Finding the strain along [0001] under uniaxial stress that gives LuF3 (P-3m1) a chosen minimum direct gap

Here we look for the strain along [0001] under uniaxial stress at which the minimum direct gap of LuF3 (P-3m1) equals 10.10 eV, within 0.01 eV, based on HSE06@PBE calculations in GPAW. Before these calculations, all structures had been relaxed with PBE. Runs are available only at the following settings: -3.6, -2.4, -1.2 and 0 %.

Starting at 0 %, the calculation gives 10.14 eV. A first run at the edge of the range gave too high a value. There is nothing further out to try, so the search moves inward to -2.4 %, which yields 10.10 eV. That is within the tolerance of the target, so the search ends after two runs in total.